Using PET-OMat-S in UPET, we work through 12 crystals that contain niobium, one at a time, in search of a longitudinal speed of sound of 5.2 km/s within 0.1 km/s. The mean atomic mass of each candidate is already known and appears in the following table.

| candidate | mean atomic mass (u) |
|---|---|
| NbIn2Ni9 (P4/mmm) | 70.9 |
| Ta2NbVN4 (Pmm2) | 70.2 |
| TiNbWC2 (R3m) | 69.7 |
| TaNbW2 (C2/m) | 160.4 |
| NbOs2 (cubic Laves) | 157.8 |
| NbGaCS (R3m) | 51.7 |
| TaNbC (P2/m) | 95.3 |
| TaNbBi2 (Cm) | 173.0 |
| TaNbO4 (I4_1md) | 56.3 |
| Ti2NbCN2 (I4/mmm) | 38.1 |
| NbReW2 (P4mm) | 161.7 |
| Hf2NbMoN4 (P3m1) | 75.2 |

Earlier results for crystals that contain niobium show that those with a higher mean atomic mass mostly have a lower longitudinal speed of sound. This guides the choice of candidates.

1. The search starts at TiNbWC2, whose longitudinal speed of sound is 6.5 km/s.
2. The value exceeds the target, so we move to TaNbC, whose mean atomic mass of 95.3 u is higher. It gives 5.6 km/s.
3. To bring the result down, we take a crystal with a higher mean atomic mass, namely NbOs2 at 157.8 u. Its result is 5.1 km/s.

The result matches the target within the tolerance, which identifies this crystal as the one sought.